This section determines the biaxial strain in the (010) plane that gives MgZn2CdO4 (Pm) a density of 5.395 g/cm³, within 0.007 g/cm³, from PBEsol calculations in VASP 6.6.1. The available settings are limited to -1, 0, +1 and +2 %.

Our starting point is 0 %, with a result of 5.351 g/cm³. So far the result is too low. From physics, stretching a crystal usually lowers its density. This points to -1 %, and the run gives 5.396 g/cm³. The search therefore ends after two runs, since the result falls within the tolerance. Between the runs, exactly 5.395 g/cm³ corresponds to roughly -0.98 %.